## Al2CdSe4 (I-4): biaxial strain in the (001) plane required for a given minimum direct gap

The biaxial strain in the (001) plane at which the minimum direct gap of Al2CdSe4 (I-4) equals 3.642 eV, to within 0.008 eV, is found by calculations in GPAW 26.7.0 with TASK. The crystal structures had been relaxed with PBEsol beforehand. Only the following settings are available for calculation: 0, +0.8, +1.6 and +2.4 %.

First run: 0 %, result 3.695 eV. The first run lies at a limit of the range, and its result is too high. Only one direction is left. The run at +1.6 % gives 3.617 eV. The linear estimate from the last two runs is about +1.09 %. The next run is at the nearest setting, +0.8 %, and gives 3.659 eV. The search ends without a match. The neighbouring settings +0.8 % and +1.6 % give results on either side of 3.642 eV, and both lie outside the tolerance. The nearer of the two is +0.8 % (3.659 eV). Linear interpolation places the target at about +1.12 %.